**Setting the volume per atom of Fe2Co2NiPt (P4mm) through the biaxial strain in the (001) plane**

Take Fe2Co2NiPt (P4mm). We change its biaxial strain in the (001) plane until the volume per atom is 12.214 Å³, within 0.005 Å³. The calculations are SevenNet-0, done in SevenNet. The catch is that runs exist for 0, +1.2, +2.4 and +3.6 % and for nothing in between.

We start at 0 %. The result is 12.128 Å³.

Right now we are too low. From physics, stretching a crystal usually gives it more volume. So the next run should use +2.4 %. That run gives 12.213 Å³.

That is close enough to the target. The search took two runs.